Si5GeN8 (Pm): density against biaxial strain in the (010) plane

The density of Si5GeN8 (Pm) should come to 3.74 g/cm³, within 0.01 g/cm³. Runs with PBEsol in VASP 6.6.1 search for the biaxial strain in the (010) plane that gives it. Calculations can be done at -3, -2, -1 and 0 % and at no other settings.

The search starts at −1 %, which gives 3.64 g/cm³. The value so far is too low. Since stretching a crystal usually lowers its density, the next run uses −3 %, which gives 3.75 g/cm³.

The result is within tolerance, which ends the search after two runs. Exactly 3.74 g/cm³ would lie at about −2.82 %, interpolated between runs.